Using PBEsol in VASP, we searched for the pressure at which Si3C (R3m) has a volume per atom of 12.0 Å³, within 0.1 Å³. Only 0, 5, 10, 15 and 20 GPa are available as settings for the runs.

A first calculation at 0 GPa yields 14.1 Å³.

It is known that pressure lowers the volume per atom. The result so far was too high, so the next setting was 5 GPa. This gave 13.6 Å³.

The linear estimate is 21.0 GPa. The nearest setting we can use is 20 GPa. It gives 11.9 Å³.

The search stops here, since the result matches 12.0 Å³ within the tolerance.